### Screening crystals with the rock-salt structure for a specified shear modulus

Target: a shear modulus of 8.14 GPa ± 2.00 GPa. Candidates: 12 crystals with the rock-salt structure. Method: PBEsol, SIESTA, one candidate per run.

Values of volume per atom from earlier calculations are given for all candidates in the table below.

| candidate | volume per atom (Å³) |
|---|---|
| BaO | 20.98 |
| LiH | 8.01 |
| NiO | 8.74 |
| SnSe | 26.95 |
| ScBi | 26.48 |
| TaC | 10.95 |
| ZrGe | 20.02 |
| SrTe | 36.12 |
| BaTe | 41.83 |
| ScS | 17.11 |
| ZrS | 17.32 |
| CsBr | 44.32 |

Within crystals with the rock-salt structure, the volume per atom and the shear modulus have so far tended to move in opposite directions, those with a larger volume per atom mostly having a lower shear modulus. This informs the selection.

The search starts with NiO, which gives 48.28 GPa. Since the value lies above the target, ScS is chosen for its larger volume per atom of 17.11 Å³. Its result is 60.00 GPa. For ScS the value moved in the wrong direction. The volume per atom is thus not the only factor, and further candidates are calculated. Since the value lies above the target, SnSe is chosen for its larger volume per atom of 26.95 Å³. Its result is 32.52 GPa. The last two results, taken on a straight line, point to a volume per atom of about 35.68 Å³. The next candidate is therefore SrTe (36.12 Å³), giving 23.16 GPa. This is too high, so a crystal with a larger volume per atom is taken next: BaTe, with 41.83 Å³. It gives 19.02 GPa. The result exceeds the target. The next candidate therefore has a larger volume per atom: CsBr (44.32 Å³), which gives 8.78 GPa. The crystal sought has thus been found, and the search is complete.